The search concerns 13 crystals of space group R3m that contain nitrogen. The aim is to find one with a density of 2.566 g/cm³ ± 0.200 g/cm³, calculating the candidates one at a time with PBE in the unnamed code. Listed below is the mean atomic mass, already available, for each candidate.

```
candidate   mean atomic mass (u)
ZnCdIN                        80
Zr2Hf2NbN5                    70
Al2Ga2AsN3                    39
SiGe4SnN8                     39
Al2PN                         25
Al5P3N2                       26
InAlN2                        42
YSc2Al2N5                     30
YAlGa2N4                      39
MgZnIN                        58
AlGa7P6N2                     46
Al4SbAs2N                     49
AlGaIn5N7                     55
```

The choice is guided by earlier results for crystals of space group R3m that contain nitrogen. In these, a higher mean atomic mass mostly accompanies a higher density.

For the first candidate, AlGa7P6N2, the calculated density is 4.114 g/cm³. A value above the target calls for a lower mean atomic mass. The choice is YSc2Al2N5, whose mean atomic mass is 30 u, and its result is 4.609 g/cm³. YSc2Al2N5 does not follow the expected trend, since its result lies further from the target. The mean atomic mass is not the only influence. The search is continued. To bring the value down, a candidate with a lower mean atomic mass is taken: Al2PN, at 25 u. The result is 2.685 g/cm³. The target was 2.566 g/cm³. This crystal meets it within the tolerance, so the search stops here.